Target: change in volume per atom of GaInP2 (Cm) equal to −0.64 % (tolerance 0.10 %). Varied: pressure. Method: PET-OMAD-S, UPET. Calculations are available only at 0.5, 1, 1.5 and 2 GPa.

Starting value: −1.36 % at 1 GPa. Since the result falls short of the target and one run cannot show the trend, 2 GPa is tried next. Result: −2.62 %. A linear estimate based on the last two runs gives 0.43 GPa. The closest available setting is 0.5 GPa. It yields −0.69 %. The result matches −0.64 % within the tolerance. The search ends after three runs.

All runs, in chronological order:

| pressure (GPa) | change in volume (%) |
|---|---|
| 1 | −1.36 |
| 2 | −2.62 |
| 0.5 | −0.69 |